Goal: find the strain along [001] under uniaxial stress at which the maximum zone-centre phonon frequency without LO shift of Cd2SeS (P4/mmm) reaches 174 cm⁻¹, within 2 cm⁻¹. Calculations with MACE-MPA-0 in MACE 0.3.16 answer this. The settings open to us are limited to -1.6, -0.8, 0, +0.8 and +1.6 %.

Starting at -1.6 %: 204 cm⁻¹. First run at an end of the range: too high. Remaining settings all lie on one side, and 0 % is next, with 188 cm⁻¹. A linear estimate from the last two runs points to about +1.40 %. The closest available setting, +1.6 %, gives 173 cm⁻¹. This is within the tolerance, so the search ends.